## Which of the crystals that contain cadmium has the minimum direct gap I was after

Here the goal is a minimum direct gap of 0.243 eV, to within 0.060 eV, among 16 crystals that contain cadmium. I did the calculations one by one with LDA in VASP. I started from the mean atomic mass, which is known for all candidates:

```
candidate    structure  mean atomic mass (u)
Cd3SeS2          I-4m2                  80.1
Cd2HgSeS2           Cm                  94.8
MgCdSe2          P-4m2                  73.7
Zn2CdHg2Te5         Cm                 128.2
Zn3BeCd4O8          Pm                  48.9
Zn4CdSnO6           R3                  49.1
ZnCd5Te6          P3m1                 116.1
MgCd3Te2Se2       P3m1                  96.8
ZnCd3S4           P3m1                  66.4
MgZn4CdO6           R3                  41.2
ZnCd2Te2Se        Imm2                 104.1
CaCdSn2O4           Pm                  56.7
CdZnS2             R3m                  60.5
V2CdHgO7            C2                  47.9
HfCdN2            P3m1                  79.7
ZnCdTe2          P-4m2                 108.2
```

I chose the next candidate using a trend from earlier results: for crystals that contain cadmium, a higher mean atomic mass mostly means a smaller minimum direct gap.

The first candidate is MgCdSe2, and its minimum direct gap comes out as 1.407 eV. Since the value is too high, the next choice is Zn2CdHg2Te5, whose mean atomic mass is higher at 128.2 u. The result is 0.205 eV. This crystal is the one I was searching for.